Which of 12 crystals that contain cobalt has a Young's modulus of 162.8 GPa, within 4.0 GPa? The Young's modulus is calculated for one candidate at a time with EAM in LAMMPS.

For each candidate, the volume per atom from earlier calculations is as follows.

| candidate | volume per atom (Å³) |
|---|---|
| Fe14CoNi (Cmmm) | 11.67 |
| Al5Co (P4/mmm) | 15.66 |
| Ta4Co7Cu (C2/m) | 13.06 |
| Fe2Co3Pt3 (Fmmm) | 12.35 |
| FeCo2Ni5 (Pm) | 11.03 |
| CoCu2Ag (Cmmm) | 13.30 |
| CoNiPd2 (Pmm2) | 13.15 |
| Fe4CoNi3 (R3m) | 11.27 |
| AlCoAg2 (R-3m) | 15.45 |
| CoNi2PdPt (Pm) | 12.55 |
| Co5Pd2 (C2/m) | 12.36 |
| Fe4Co3Pd (P4/mmm) | 11.78 |

Earlier results for crystals that contain cobalt show that those with a larger volume per atom mostly have a lower Young's modulus, which guides the choice of candidates.

Calculation begins with Ta4Co7Cu, whose Young's modulus is 185.7 GPa. The value is too high. CoCu2Ag is calculated next, because its volume per atom of 13.30 Å³ is larger. The result is 86.3 GPa. Since the value is too low, CoNiPd2 follows, with its smaller volume per atom of 13.15 Å³. The result is 137.4 GPa. The results so far and the search rule place the sought crystal at a volume per atom between 13.06 Å³ and 13.15 Å³, but none of the remaining candidates falls in this range. The closest result, 185.7 GPa, was obtained for Ta4Co7Cu.